Search over 12 crystals of four elements for a Young's modulus of 213.2 GPa within 7.0 GPa. Method: SevenNet-0+D3(BJ) in SevenNet, one candidate per run. From earlier calculations, the candidates have the following mean nearest-neighbour distances.

```
candidate    structure  mean nearest-neighbour distance (Å)
Cu2WP2Cl2         Fmm2                               2.2776
Y2TaNbO8            P2                               1.9867
LaYZr2O7          Imma                               2.1582
VCr2AlO6            R3                               1.9390
Li3PSe3S            Cm                               2.2474
ScGa2InO6           Cm                               1.9416
AlGa3Sb2As2       P3m1                               2.5017
Bi2Sb2Te5Se       C2/m                               3.0272
Sc2ZnSiO6       P2_1/c                               1.8748
Zr2SiSnO8         Imm2                               1.9231
NaTi2BiO6        Fm-3m                               2.0922
Mg2Cd2TeSe3       P3m1                               2.6120
```

The choice is guided by earlier results for crystals of four elements: a larger mean nearest-neighbour distance mostly means a lower Young's modulus.

First: Cu2WP2Cl2, giving 34.7 GPa. Below the target, so a smaller mean nearest-neighbour distance is needed: Zr2SiSnO8, at 1.9231 Å, gives 213.4 GPa. So this crystal is the one sought.